Which biaxial strain in the (010) plane brings the volume per atom of CuAg2Sn (P2_1/m) to a set value

For CuAg2Sn (P2_1/m), the volume per atom is to be brought to 16.49 Å³, within 0.02 Å³, by choosing the biaxial strain in the (010) plane. Calculations with PBEsol in VASP at different settings settle the question. Calculations are available only at -2.25, -1.5, -0.75 and 0 %, so the answer has to be chosen from among these settings.

The search opens with a run at 0 %, which gives 16.78 Å³. The result up to now is too high. It is known that stretching a crystal usually gives it more volume, so the setting should be changed in that sense, and we therefore try −0.75 %, obtaining 16.67 Å³. Drawing a straight line through the last two results, we expect the target near −1.98 %. We therefore run at −2.25 %, the closest available setting, and obtain 16.48 Å³. That is close enough to the target, and the search is complete after three runs.